Goal: the share of S replaced by Se at which NbS (WC type) has a lattice parameter a of 3.2834 Å, within 0.0009 Å. Calculations with PBEsol in the unnamed code. Only 0, 3.7, 5.56 and 12.5 % are available as settings.

The first setting, 3.7 %, gives 3.2703 Å.

Too low, and the direction is not yet known, so a second run at 12.5 %: 3.2828 Å.

That meets the target of 3.2834 Å within tolerance after two runs. Search complete.